**The biaxial strain in the (110) plane at which Si3N4 (Fd-3m) reaches a target strain normal to the plane**

The question here is which biaxial strain in the (110) plane sets the strain normal to the plane of Si3N4 (Fd-3m) to -0.280 %, within 0.060 %, and we answer it with PET-OMAD-S calculations in UPET 0.3.1. Calculations are possible at -1.6, -0.8, +0.8 and +1.6 % and at no intermediate or further settings.

The first run, at -1.6 %, gives 0.630 %. The value so far is too high. Since a crystal that is stretched in a plane usually gets thinner across it, the next run moves to +0.8 %, which gives -0.269 %. This is close enough to the target of -0.280 %, which ends the search after two runs.